Setting the share of S replaced by O for a given electronic permittivity of BeS (zinc blende)

This page records a search for the share of S replaced by O that gives BeS (zinc blende) an electronic permittivity of 3.6, within 0.1. All runs were made with r2SCAN in the unnamed plane-wave code. No settings other than 0, 25, 75 and 100 % are accessible for the runs.

At 25 %, a value of 4.8 is found in the first run. The result is too high, and the direction cannot be told from a single run. At 0 %, 4.9 is then found. The last step went the wrong way, so 100 %, on the other side, is tried next. It gives 3.0. The linear estimate from the last two runs is about 68 %. At 75 %, the closest setting available, 3.6 is obtained. With this, the target of 3.6 is met within the tolerance, and the search is ended.